We want to find the biaxial strain in the (001) plane at which ZrNbN2 (P4/mmm) has a Fermi velocity of 8.059 ×10⁵ m/s, to within 0.030 ×10⁵ m/s, using PBE calculations in VASP 6.6.1. Calculations are available only at the following settings: 0, +1.2, +2.4 and +3.6 %.

Starting at 0 %, the result is 8.187 ×10⁵ m/s. Starting at the limit of the range, the first run gave too high a value. The remaining settings all lie on one side of it. Of these, +2.4 % comes next. Its run gives 7.847 ×10⁵ m/s. From a linear estimate based on the last two runs, the target should be reached near +0.9 %. The closest setting we can use is +1.2 %, and it yields 8.052 ×10⁵ m/s. The result lies within the tolerance of the target value, so no further runs are needed.

Each run mentioned above appears in the table that follows, listed in the sequence in which it was made.

| strain (%) | mean Fermi velocity (×10⁵ m/s) |
|---|---|
| 0 | 8.187 |
| 2.4 | 7.847 |
| 1.2 | 8.052 |